The task is to find a crystal with a formation energy of -1.510 eV/atom, within 0.050 eV/atom, among 11 crystals of space group Cm. The formation energy of each candidate is computed separately with PET-OMAD-S+D3(BJ) in UPET.

The table lists the volume per atom of every candidate, taken from earlier calculations.

```
candidate     volume per atom (Å³)
Y2ScGaN4                      12.2
Al3SbAsP                      23.1
ScGa2In3As6                   25.4
Al3GaTeSe3                    24.5
AlInBN3                        9.9
Mo5Te3Se7                     20.0
Mg2ZnSi3N6                    10.5
ScGa2In3N6                    13.6
Y2ScInN4                      12.8
Y2ScAlN4                      12.0
Ga2In2SbAsP2                  24.6
```

For crystals of space group Cm, earlier results indicate that the formation energy is mostly higher where the volume per atom is larger. The choice of candidates follows this trend. We begin with ScGa2In3As6 and obtain -0.244 eV/atom. The value exceeds the target, so the choice moves to a smaller volume per atom. Y2ScAlN4 (12.0 Å³) gives -1.751 eV/atom. Linear estimate from the last two points: a volume per atom of about 14.1 Å³. The closest remaining candidate is ScGa2In3N6, at 13.6 Å³, which gives -0.521 eV/atom. The line through the two most recent results reaches the target near a volume per atom of 12.3 Å³. We take Y2ScGaN4 (12.2 Å³) and obtain -1.533 eV/atom. This crystal is the one sought, and the search ends.